The aim is to find the biaxial strain in the (001) plane that brings the band gap of BaMoO4 (I4_1/a) to 5.753 eV, within 0.005 eV. Each run is an HSE06 calculation in VASP. For reference, the available settings are -3, -1.5, 0, +1.5 and +3 %, and no others.

The first run, at 0 %, gives 5.711 eV. Since the result is too low and the direction is not yet known, the next run is at −1.5 %. It yields 5.751 eV. With this, the target of 5.753 eV is reached within the tolerance, and no further runs are needed.